This section determines the shear strain between [010] and [100] at which the mean nearest-neighbour distance of Cu3Sn (Pmmn) reaches 2.601 Å, within 0.002 Å, using r2SCAN calculations in VASP. Runs can be carried out at 0, +1.5, +3 and +4.5 %, and at no other setting.

The first run, at 0 %, gives 2.612 Å. The value from the first run, made at the end of the available range, is too high. The search accordingly moves to the settings that remain on one side, beginning with +3 %, which gives 2.605 Å. A linear estimate from the last two results places the target near +4.7 %. The closest setting available, +4.5 %, yields 2.595 Å. No setting in the available range achieves the target of 2.601 Å within the tolerance. The results for +3 % and +4.5 %, which are neighbours, lie on either side of it. The nearer of the two is +3 %, at 2.605 Å, and a straight line through both results crosses the target at approximately +3.6 %.